Runs with LDA in CP2K search for the pressure that brings the volume per atom of LaAgO2 (P6_3/mmc) to 17.91 Å³, within 0.10 Å³. The available settings are 0, 5, 10 and 20 GPa, and nothing in between can be run.

At 0 GPa, the first result is 18.72 Å³. Current value: too high. It is known that pressure lowers the volume per atom. Accordingly, 5 GPa comes next and gives 17.94 Å³. Close enough to 17.91 Å³. The search stops after two runs.